The maximum zone-centre phonon frequency without LO shift of crystals that contain sulfur and a search for a target value

Using SevenNet 0.13.0 with SevenNet-l3i5, the maximum zone-centre phonon frequency without LO shift is calculated for one candidate at a time, to find which of 10 crystals that contain sulfur has a value of 265 cm⁻¹, within 10 cm⁻¹.

The table below lists the mean nearest-neighbour distance of each candidate, taken from earlier calculations.

```
candidate,structure,mean nearest-neighbour distance (Å)
RuPbSO3,Amm2,2.073
MoSnTe2S2,Imm2,2.562
YAlS3,R-3c,2.465
SiGe3S8,C2,2.194
Zn2Cd2Se3S,Pm,2.485
GaInS3,C2/m,2.436
CdS,zinc blende,2.572
InGeSbS4,I-4m2,2.631
Na2V2S3O3,R3m,2.143
ReMoS6,P4/m,2.226
```

Earlier results for crystals that contain sulfur show that those with a larger mean nearest-neighbour distance mostly have a lower value of the maximum zone-centre phonon frequency without LO shift. This was used to guide the choice of candidates.

1. The first candidate is MoSnTe2S2, and its maximum zone-centre phonon frequency without LO shift comes out as 352 cm⁻¹.
2. The value is too high. The next choice is therefore InGeSbS4, which has a larger mean nearest-neighbour distance of 2.631 Å, and its result is 259 cm⁻¹.

This result is close enough to the target of 265 cm⁻¹, so the search ends with this crystal after two runs.